Pressure and the minimum direct gap of GaIn5As6 (P-4m2)

The task is to find the pressure that brings the minimum direct gap of GaIn5As6 (P-4m2) to 1.10 eV. A deviation of up to 0.01 eV is accepted. We use PBEsol0 in VASP 6.6.1. The geometries come from an earlier relaxation with r2SCAN. Only the settings 0, 0.5, 1 and 1.5 GPa are available for runs.

A first run at 1 GPa gives 1.16 eV. The result exceeds the target. We need a second point to find the direction. At 1.5 GPa we get 1.21 eV. A straight line through the last two runs reaches the target at about 0.40 GPa. The nearest available setting is 0.5 GPa. It gives 1.11 eV. The value falls within the tolerance. The search took three runs in all.